At what biaxial strain in its plane does the band gap of W2Mo2Te4Se3S (single layer) come to 1.172 eV, to within 0.010 eV? I looked for it with r2SCAN, run in GPAW. Any run would have to use one of 0, +0.5, +1 and +1.5 %.

I started at 0 %. That gives 1.364 eV. Since the first run already used a setting at the end of the range, there was nowhere to go but back. Its value had been too high. I moved to +1 %. That run gives 1.177 eV. That is close enough to the target of 1.172 eV, and I stopped there.